Target: an ionisation energy of 7.90 eV ± 0.10 eV, among 16 sheets that contain zinc. Each ionisation energy is calculated individually with PBEsol in VASP.

Known values of band gap from earlier calculations are collected here for all candidates.

\begin{tabular}{lr}
\hline
candidate & band gap (eV) \\
\hline
ZnCdCl4 & 4.1 \\
CaZnCl4 & 4.2 \\
MgZnBr4 & 3.5 \\
Zn3Si2PbCl18 & 1.5 \\
Zn3NiBr8 & 0.9 \\
ZnBiSbTe4 & 0.4 \\
ZnSiCl6 & 3.9 \\
ZnPbCl6 & 1.8 \\
ZnCdBr4 & 3.4 \\
ZnGeCl6 & 2.7 \\
Sc2ZnSe4 & 1.0 \\
ZnBi2S4 & 1.2 \\
ZnTe & 0.9 \\
ZnBr2 & 3.5 \\
ZnCdI4 & 2.2 \\
ZnCdF4 & 3.9 \\
\hline
\end{tabular}

The choice of candidate follows a trend seen in earlier results for sheets that contain zinc: a larger band gap mostly comes with a higher ionisation energy.

We start with ZnGeCl6. Its ionisation energy comes out as 7.64 eV. Since the value is too low, we choose ZnCdBr4, whose band gap is larger at 3.4 eV. The result is 7.04 eV. This runs against the rule of thumb. The result for ZnCdBr4 lies further from the target, so the band gap does not tell the whole story. Since the value is too low, we choose CaZnCl4, whose band gap is larger at 4.2 eV. The result is 7.90 eV. This is the crystal the search was looking for.